Which of 13 films that contain zirconium has a density of states near the Fermi level of 0.796 states/eV per atom, within 0.020 states/eV per atom? The density of states near the Fermi level is calculated with PBEsol in the unnamed plane-wave code for one candidate at a time.

Mean nearest-neighbour distance from earlier calculations, by candidate:

```
candidate           crystal structure                     film  mean nearest-neighbour distance (Å)
Zr4Ta6C5(11-20)                     –   8 Å, Zr at the surface                                 2.14
ZrTi2TaSi4(100)                     –  10 Å, Ta at the surface                                 2.55
ZrVC2(10-10)                     R-3m                    3.6 Å                                 2.05
ZrTi2N3(110)                   I4/mmm                    8.7 Å                                 2.05
Zr2HfN3(010)                     C2/m                    4.8 Å                                 2.20
ZrTiSi2(010)                   Pmn2_1                   13.4 Å                                 2.50
Zr3Co2PtB3C3(100)                   –  10 Å, Pt at the surface                                 1.82
ZrTiVN3(11-20)                   P3m1                    6.1 Å                                 1.99
Zr2TaGe2(100)                  P4/mbm                   10.4 Å                                 2.66
Zr3Ti3SiGe2(10-10)              P-62m                    6.1 Å                                 2.62
Zr2Hf5B14(10-11)                    –  15 Å, Zr at the surface                                 2.01
ZrRuAs(10-10)                   P-62m                   11.4 Å                                 2.57
ZrHfSn(10-10)                   P-62m                   13.3 Å                                 2.89
```

Earlier results for films that contain zirconium show that those with a larger mean nearest-neighbour distance mostly have a higher density of states near the Fermi level. This guides the choice of candidates.

Starting with Zr3Ti3SiGe2(10-10), the calculation gives 1.334 states/eV per atom. Too high. Next is Zr2Hf5B14(10-11), with the smaller mean nearest-neighbour distance of 2.01 Å, giving 0.187 states/eV per atom. The value is too low. ZrRuAs(10-10), with a larger mean nearest-neighbour distance of 2.57 Å, comes next and gives 0.679 states/eV per atom. Outcome: no match. Expected mean nearest-neighbour distance: 2.57 Å to 2.62 Å, based on results to date and the rule guiding the search. Untried candidates in this interval: none. Closest: ZrRuAs(10-10), at 0.679 states/eV per atom. Total: three runs.